We want the biaxial strain in the (001) plane that brings the density of Nb3Sn (Pm-3n) to 8.76 g/cm³, give or take 0.02 g/cm³. Calculations with PBEsol, run in VASP 6.6.1, are used to find it. For reference, the available settings are 0, +1, +2 and +3 %, and no others.

The first run, at 0 %, gives 9.09 g/cm³. Because stretching a crystal usually lowers its density, and the current value is too high, +1 % is the setting to try next. It gives 9.02 g/cm³. Right direction, too short a step. Moving on to +3 % gives 8.77 g/cm³. That is within the tolerance of the target, so the search stops here after three runs.